The longitudinal speed of sound of BAs (zinc blende) is to be brought to 5.77 km/s, within 0.06 km/s, by choice of the share of As replaced by Sb. Runs at several settings are calculated with PET-OMAD-S in UPET 0.3.1. Only the settings 0, 33.3, 66.7, 83.3 and 100 % can be used for the runs.

The first run is made at 0 %, and 7.29 km/s is obtained. Too high a value was returned by the first run, made at an extreme setting. This left settings on a single side, of which 66.7 % was taken next. It gave 5.93 km/s. The value moved toward the target without reaching it. Going further, to 83.3 %, gives 5.74 km/s. This result is accepted, as it falls within the tolerance of the target. The search required three runs. About 80.7 % is obtained by interpolation as the setting for exactly 5.77 km/s.

The table below lists every run described above, in the order in which it was performed.

| share replaced (%) | longitudinal speed of sound (km/s) |
|---|---|
| 0 | 7.29 |
| 66.7 | 5.93 |
| 83.3 | 5.74 |